Target: a strain normal to the plane of -0.7 % for TiTaSiGe (Pmm2), to within 0.2 %. Variable: biaxial strain in the (010) plane. Calculations: PET-OMAD-S, UPET 0.3.1. Calculations are available only at -1.6, -0.8, +0.8 and +1.6 %.

At -0.8 %, the calculation yields 0.9 %.

It is known that a crystal that is stretched in a plane usually gets thinner across it. As the value so far is too high, the search continued with +0.8 %. The result was -0.8 %.

This satisfies the tolerance for the target value -0.7 %, and the search ends after two runs.